We look for the strain along [110] under uniaxial stress at which PtW (P4/mmm) has a density of 20.347 g/cm³. A result within 0.009 g/cm³ of this counts as a match. All runs use PET-OMat-S in UPET. The settings available to us are limited to -4.5, -3, -1.5 and 0 %, so the search has to stay within these values.

We begin at 0 %. This first run gives 20.181 g/cm³. Let us use what we know from physics. The current value is too low, and stretching a crystal usually lowers its density. That points us toward -1.5 %, and the calculation gives 20.247 g/cm³. We moved in the right direction, but not far enough. So we go on to -3 % and get 20.303 g/cm³. A linear estimate from the last two runs puts the target at about -4.2 %. The nearest setting we can use is -4.5 %, which gives 20.353 g/cm³. That result lies within the tolerance, and we can stop here. The search took four runs.